There are 12 candidates, all of them silicon-doped crystals. We want one with a maximum gap near the Fermi level of 0.34 eV, accurate to 0.07 eV. The calculations use PBE, run in the unnamed code. Before starting, we collect the distance to the site's neighbours of each candidate. These results come from earlier calculations and appear in the table below.

```
candidate    crystal structure                      defect  mean distance to neighbours (Å)
AlInO3                     R3c  Si-doped, cell of 40 atoms                             1.85
GaAlAs2                 Pmn2_1  Si-doped, cell of 32 atoms                             2.43
AlGa5As6                    R3  Si-doped, cell of 24 atoms                             2.43
Zr3N4                    Fd-3m  Si-doped, cell of 28 atoms                             2.73
Al6Sb3AsP2                  Cm  Si-doped, cell of 48 atoms                             2.47
Al4GaP5                   Imm2  Si-doped, cell of 30 atoms                             2.30
AlGaIn2N4                  I-4  Si-doped, cell of 32 atoms                             1.80
Ge3C5                    P-43m  Si-doped, cell of 64 atoms                             1.90
Ga4In3As2P5                 Cm  Si-doped, cell of 28 atoms                             2.46
BAs                zinc blende  Si-doped, cell of 54 atoms                             2.29
ScGaIn2O6                   R3  Si-doped, cell of 40 atoms                             1.86
Al2Ga4As3P3                 Cm  Si-doped, cell of 36 atoms                             2.41
```

We can use a trend found in earlier results for silicon-doped crystals. In these crystals, the maximum gap near the Fermi level is mostly smaller where the distance to the site's neighbours is larger. That guides our choice.

1. First we take Si-doped AlGaIn2N4. Its maximum gap near the Fermi level is 0.94 eV.
2. This is too high. So we choose a crystal with a larger distance to the site's neighbours: Si-doped BAs, with 2.29 Å. It gives 1.13 eV.
3. The result for Si-doped BAs moved away from the target. This goes against the rule of thumb. Clearly the distance to the site's neighbours is not all that counts. We continue the search. We are above the target. We therefore move to a larger distance to the site's neighbours. The candidate Si-doped Zr3N4 has 2.73 Å and gives 0.30 eV.

The result agrees with the target 0.34 eV within the tolerance. The search ends with this crystal after three runs.